This section searches 9 crystals with the zinc-blende structure for one with a volume per atom of 30.6 Å³ within 2.0 Å³. Each candidate's volume per atom is calculated in turn with r2SCAN, using VASP 6.6.1.

The search is guided by the mean atomic mass, which is already known for all candidates:

| candidate | mean atomic mass (u) |
|---|---|
| CsSb | 127.34 |
| LiCl | 21.20 |
| NbSi | 60.50 |
| InI | 120.86 |
| LiI | 66.92 |
| RbO | 50.73 |
| MgTe | 75.95 |
| LiF | 12.97 |
| LiBr | 43.42 |

In earlier work on crystals with the zinc-blende structure, those with a higher mean atomic mass were mostly found to have a larger volume per atom. Candidates are picked with this in mind.

Starting with CsSb gives a volume per atom of 83.9 Å³.

This is too high, so a crystal with a lower mean atomic mass comes next: LiBr, whose mean atomic mass is 43.42 u. It gives 24.8 Å³.

Linear estimate from the last two results: mean atomic mass about 51.66 u. Closest remaining candidate: RbO, at 50.73 u. Result: 31.2 Å³.

This is the crystal that was sought, and the search ends here.